Which of the crystals that contain indium reaches a target longitudinal speed of sound

Candidates from a set of 11 crystals that contain indium are calculated one at a time with PBE in SIESTA 5.4.2, until one shows a longitudinal speed of sound of 5.92 km/s within 0.20 km/s. Each candidate's mean atomic mass, known in advance, appears in the table below.

| candidate | structure | mean atomic mass (u) |
|---|---|---|
| ScInN2 | R-3m | 46.9 |
| In2Au | antifluorite | 142.2 |
| Li2LaIn | Heusler | 66.9 |
| YInN2 | R-3m | 57.9 |
| GaIn2Sb3 | Cc | 110.8 |
| AlIn2Sb3 | I-4m2 | 103.7 |
| Sc2Al2InN5 | R-3m | 32.9 |
| NaInSe2 | R-3m | 73.9 |
| InTlTe2 | I4/mcm | 143.6 |
| Ga3InSb2As2 | Amm2 | 89.7 |
| GaInCdSe4 | I-4 | 87.5 |

Among crystals that contain indium, a higher mean atomic mass mostly goes with a lower longitudinal speed of sound in earlier results. We use this trend to choose the next candidate. The first candidate, Li2LaIn, gives 4.04 km/s. To bring the value up, we select Sc2Al2InN5, whose mean atomic mass of 32.9 u is lower, and obtain 8.51 km/s. The straight line through the last two results meets the target at a mean atomic mass of about 52.6 u, so YInN2, with 57.9 u, comes next. It gives 6.06 km/s. With this result, the search finds the crystal that matches the target of 5.92 km/s.